At what biaxial strain in the (0001) plane does the density of NaYAsBr (R3m) reach 4.181 g/cm³, within 0.010 g/cm³? Calculations with PET-OMAD-S in UPET 0.3.1 answer this. Calculations can be run at -2, -1, 0, +1 and +2 % and at no other settings.

The first run, at -2 %, gives 4.301 g/cm³. The last result was too high. The choice of the next setting follows from the fact that stretching a crystal usually lowers its density. That setting is -1 %. It yields 4.240 g/cm³. The next setting comes from a straight line through the last two runs, which gives about 0.0 %. The nearest available choice is 0 %. The run there gives 4.185 g/cm³. This lies close enough to the target of 4.181 g/cm³. The search stops after three runs.